The pressure is varied until the lattice parameter c of Ta3Nb4N7 (C2/m) comes to 7.6395 Å, within 0.0030 Å. The runs use PET-OMAD-S in UPET 0.3.1. The available settings are 0, 1.5, 3 and 6 GPa, and no others can be run.

At 0 GPa, the first value is 7.6678 Å. The current result is too high, and pressure usually shortens the lattice parameters. The search therefore continues with 1.5 GPa, which gives 7.6538 Å. A straight line through the last two runs reaches the target at about 3.0 GPa. The nearest available setting is 3 GPa, which gives 7.6395 Å. That lies within the tolerance around the target of 7.6395 Å. The search stops here.